Using PBE in the unnamed code, we calculate the density of 11 crystals of two elements one at a time until one comes to 3.26 g/cm³, within 0.20 g/cm³. For every candidate we already know the mean atomic mass, given in the following table.

```
candidate           mean atomic mass (u)
NaSe3 (I4/mmm)                     64.98
SiS2 (Im-3m)                       30.74
Si3F2 (P-3m1)                      24.45
ScHf2 (P6_3/mmc)                  133.98
Na3Sc (Cu3Au type)                 28.48
AsTe5 (R-3m)                      118.82
Si3N2 (Pm-3m)                      22.45
Sb3O2 (P-3m1)                      79.46
AlP2 (Fddd)                        29.64
AgSi (P4/nmm)                      67.98
SrB2 (P6/mmm)                      36.41
```

Within crystals of two elements, earlier results show the mean atomic masses and densities mostly rising together, with a higher mean atomic mass usually meaning a higher density. This is what guides our choice.

For the first candidate, Si3N2, the calculation gives 2.81 g/cm³.

Since this falls short, the next candidate should have a higher mean atomic mass. We take AlP2, with 29.64 u, and get 3.14 g/cm³.

This crystal meets the target of 3.26 g/cm³ within the tolerance, which ends the search after two runs.